Finding the right thickness of a film with (11-20) faces for a chosen work function in Ta2AsP (P-6m2)

The goal is a work function of 4.25 eV for Ta2AsP (P-6m2), give or take 0.02 eV. The question is what thickness of a film with (11-20) faces gets there. We use AM05 calculations in SIESTA to find out. These calculations start from structures that were already relaxed with PBEsol. Runs were possible at a fixed set of settings only. These were 5, 6.6, 8.3 and 10 Å.

A first calculation at 8.3 Å gives 4.09 eV. This falls short of the target. A single run cannot show the trend, so we test 10 Å. It gives 4.00 eV. Wrong direction. We switch to 6.6 Å and get 4.26 eV. The target is reached, and the search ends after three runs.